Which strain along [11-20] under uniaxial stress gives SiGe7 (P3m1) a volume per atom of 22.27 Å³, within 0.01 Å³? We address this with PET-OMAD-S calculations in UPET. Calculations are available only at -2.25, -1.5, -0.75 and 0 %.

The first run, at 0 %, gives 22.36 Å³. The current result is too high. It is known that stretching a crystal usually gives it more volume. This points to -1.5 %, which yields 22.18 Å³. The last two runs define a straight line. This line meets the target at about -0.75 %. We use -0.75 %, the nearest available setting, and obtain 22.27 Å³. This agrees with the target within the tolerance, and the search ends.